Target: a mean nearest-neighbour distance of 3.280 Å for KLaTe2 (R-3m), to within 0.006 Å, by varying the share of La replaced by Y. Calculations were done with PBEsol in Quantum ESPRESSO. Only 0, 33.3, 66.7 and 100 % can be used as settings for the runs.

The run at 33.3 % comes out at 3.200 Å. The value is below the target. With only one point the direction is unclear, so a second run at 100 % was made, giving 3.166 Å. Wrong direction: the other side, at 0 %, yields 3.281 Å. That falls within the tolerance, which ends the search after three runs. Between the runs, an exact 3.280 Å corresponds to roughly 0.4 %.

The table below summarises each run in turn, in the order carried out.

```
share replaced (%)  mean nearest-neighbour distance (Å)
33.3                                              3.200
100                                               3.166
0                                                 3.281
```